The question is at which biaxial strain in the (100) plane the minimum direct gap of BaZnSO (Cmcm) reaches 2.452 eV, within 0.004 eV. Calculations with PBE+D3(BJ) in CP2K 2026.2 answer it. Relaxation of the structures was done separately, with PBEsol. The permitted settings are 0, +1.2, +2.4 and +3.6 %. Runs at other settings are not possible.

A first calculation at +1.2 % yields 2.438 eV.

This is too low. One run does not show which way to go. A second run at +3.6 % gives 2.358 eV.

The last change made matters worse. The setting 0 % lies on the other side. It yields 2.449 eV.

This value counts as a match for the target of 2.452 eV. The search ends here.